The question is which of 11 crystals of space group Pbcn has a mean nearest-neighbour distance of 2.130 Å, within 0.030 Å. We calculate the mean nearest-neighbour distance one candidate at a time with PBEsol in VASP 6.6.1.

We already have the mean atomic mass for all candidates, as shown in the table.

| candidate | mean atomic mass (u) |
|---|---|
| PbSe2 | 121.71 |
| Al2O3 | 20.39 |
| MgH2 | 8.77 |
| Ir2Se3 | 124.27 |
| La2O3 | 65.16 |
| Y2O3 | 45.16 |
| Sc2O3 | 27.58 |
| NbVO4 | 34.64 |
| TiSe2 | 68.60 |
| SiO2 | 20.03 |
| ZrSe2 | 83.06 |

Within crystals of space group Pbcn, the mean nearest-neighbour distance is mostly larger when the mean atomic mass is higher, based on earlier results. We lean on that here.

We start with SiO2. Its mean nearest-neighbour distance is 1.771 Å.

We fell short, so the next pick has a higher mean atomic mass. That is TiSe2, with 68.60 u, giving 2.462 Å.

A straight line through the last two results puts the target at a mean atomic mass of about 45.26 u. Of the crystals left, Y2O3 comes nearest, at 45.16 u, and it gives 2.223 Å.

From the last two runs, a linear estimate suggests a mean atomic mass near 36.04 u. NbVO4 is closest among the rest at 34.64 u, and it comes out at 1.958 Å.

Closing note on this search. The results so far, read together with the guiding rule, put the mean atomic mass of the wanted crystal between 34.64 u and 45.16 u. Among the candidates not yet tried, none has a mean atomic mass in that range. Nearest so far: 2.223 Å, for Y2O3.